# Adjusting strain along [11-20] under uniaxial stress to reach a target transverse strain in CaMg2Sb2 (P-3m1)

For CaMg2Sb2 (P-3m1), the strain along [11-20] under uniaxial stress is sought at which the transverse strain equals 0.11 % to within 0.03 %. The transverse strain is calculated with PBE using VASP. No settings other than -1, -0.5, +0.5 and +1 % could be computed in this series.

A first calculation was made at -1 %. It gave 0.26 %. Given that a crystal that is stretched in one direction usually shrinks across it, a value that is too high indicates on which side the next setting should lie. Accordingly, +0.5 % was chosen and gave -0.13 %. A linear estimate from the last two results places the target near -0.42 %. The run at -0.5 %, the closest setting available, gave 0.13 %. The result agrees with the target of 0.11 % within the tolerance, so no further runs are needed. The search took three runs.

The runs described above are listed below in the order in which they were carried out.

<table>
<tr><th>strain (%)</th><th>transverse strain (%)</th></tr>
<tr><td>-1</td><td>0.26</td></tr>
<tr><td>0.5</td><td>-0.13</td></tr>
<tr><td>-0.5</td><td>0.13</td></tr>
</table>